This search asks which of 15 crystals of three elements has a volume per atom of 8.12 Å³, within 0.70 Å³. We calculate the volume per atom with vdW-DF-C09 in SIESTA, one candidate at a time. Below, we list the mean atomic mass that is already known for each candidate.

```
candidate             mean atomic mass (u)
Si3CO8 (C2/m)                        18.69
NiRu3Si8 (Pm-3m)                     48.88
LiZnP (half-Heusler)                 34.43
Sn4Se3S (Pm)                         92.98
MgSiN2 (P3m1)                        20.10
Al4Se3S (P3m1)                       47.11
MgCdAg2 (Heusler)                    88.11
GeBi2Te4 (R-3m)                     143.00
Zn2Al2S5 (P-3m1)                     38.34
NaScO2 (R-3m)                        24.99
Sr3SiO (Pm-3m)                       61.39
LaYO3 (P3m1)                         55.16
GaIn2Se4 (P3m1)                      87.89
FeSnS3 (R3m)                         54.15
WS2O (P4/mmm)                        65.99
```

The search draws on a trend from earlier results: crystals of three elements with a higher mean atomic mass mostly have a larger volume per atom.

We start with GaIn2Se4, whose volume per atom comes out as 27.88 Å³. The result exceeds the target. We pick Si3CO8, with a lower mean atomic mass of 18.69 u, and obtain 7.67 Å³. This crystal meets the target, and the search ends.